For Sb2Te2Se (R-3m), which biaxial strain in the (0001) plane gives a volume per atom of 30.626 Å³? A result within 0.050 Å³ counts. We find out with r2SCAN+D3(BJ) in VASP. Only a fixed set of settings can be run: -1.6, -0.8, 0, +0.8 and +1.6 %.

We start at 0 %. The result is 30.834 Å³.

With the value too high, we look to what we know: stretching a crystal usually gives it more volume. This points to −0.8 %, which gives 30.594 Å³.

Good, that is within the tolerance. No more runs are needed.